Among 14 crystals that contain lithium, one with a volume per atom of 31.0 Å³ (tolerance 1.0 Å³) is sought. Candidates are calculated one after the other with PBE in VASP.

Known values of the mean atomic mass for the candidates are collected in this table.

| candidate | mean atomic mass (u) |
|---|---|
| SrLiBr3 (Pm) | 67 |
| Li2Be3C2 (P-3m1) | 9 |
| LiRu3Os (P4mm) | 100 |
| LiBe2 (P-6m2) | 8 |
| LiCl (P2_1/c) | 21 |
| Li2Mo3Sb (P-6m2) | 71 |
| Li3H8 (P3m1) | 3 |
| Li2ZnO2 (P4/mbm) | 22 |
| LiF2 (P3m1) | 15 |
| LiNbBr2 (P4/mmm) | 65 |
| Li4C (P4/nmm) | 8 |
| CsLi2 (P-6m2) | 49 |
| LiGaI2 (P4mm) | 83 |
| Li5Cl3 (Im-3m) | 18 |

Since earlier results for crystals that contain lithium show that a higher mean atomic mass mostly goes with a larger volume per atom, the mean atomic mass serves as a guide in this search. A first calculation, for Li2ZnO2, yields 9.2 Å³. To bring the value up, we go to a higher mean atomic mass. The candidate LiGaI2, at 83 u, gives 42.9 Å³. Following a straight line through the last two results, the target should lie near a mean atomic mass of 61 u. The closest remaining candidate, LiNbBr2 at 65 u, gives 22.2 Å³. From a linear estimate through the last two results, the target lies near a mean atomic mass of 73 u. The closest remaining candidate is Li2Mo3Sb, at 71 u, which gives 36.7 Å³. A straight line through the last two results places the target at a mean atomic mass of about 69 u. The closest remaining candidate is SrLiBr3 (67 u), which gives 31.3 Å³. This is the crystal that was looked for, so the search ends here.